SrTiO3 (cubic perovskite): biaxial strain in the plane normal to [001] required for a given band gap

Calculations with PBE in the unnamed plane-wave code were used to find at which biaxial strain in the plane normal to [001] the band gap of SrTiO3 (cubic perovskite) came to 1.72 eV, within 0.01 eV. The runs were restricted to the following settings: 0, +0.6, +1.2, +1.8, +2.4 and +3 %.

The search began at +0.6 %, where the calculation gave 1.81 eV. The result exceeded the target, but one run alone did not indicate the direction. A second run at +1.2 % gave 1.78 eV. The straight line through the two most recent results crossed the target near +2.40 %. At +2.4 %, the nearest available setting, the result was 1.72 eV. The result lay within the tolerance around the target of 1.72 eV, so no further run was made.